**Screening crystals of space group C2/c for a target minimum direct gap**

To find which of 11 crystals of space group C2/c reaches a minimum direct gap of 0.7 eV within 0.1 eV, candidates are calculated in turn with PBE in Quantum ESPRESSO. The formation energy of each candidate is already known from earlier calculations and is listed in the table below.

```
candidate,formation energy (eV/atom)
NbAg3O4,-1.1599
Ga2Ge2O7,-1.6896
MgH2SeO5,-1.3140
YTaO4,-3.2482
Na4B2O5,-2.0833
Cd2P3Cl,-0.3885
Ag3PO4,-1.0550
Ag2PbO2,-0.5375
YNbO4,-3.1638
CaAg2O2,-1.1837
SiGe,0.0150
```

Previous work on crystals of space group C2/c indicates that a higher formation energy usually accompanies a smaller minimum direct gap. This relation helps decide which candidate to try next.

1. The first candidate is Ag3PO4, and its minimum direct gap comes out as 0.9 eV.
2. The result lies above the target, so the next choice is Ag2PbO2, with a higher formation energy of -0.5375 eV/atom. This gives 1.7 eV.
3. The result for Ag2PbO2 moved away from the target, contrary to the rule of thumb, so the formation energy is evidently not all that counts. The search continues. Since the last result is too high, SiGe is chosen next for its higher formation energy of 0.0150 eV/atom. The calculation gives 0.7 eV.

Its result matches the target of 0.7 eV within the tolerance, so the search stops after three runs with this crystal.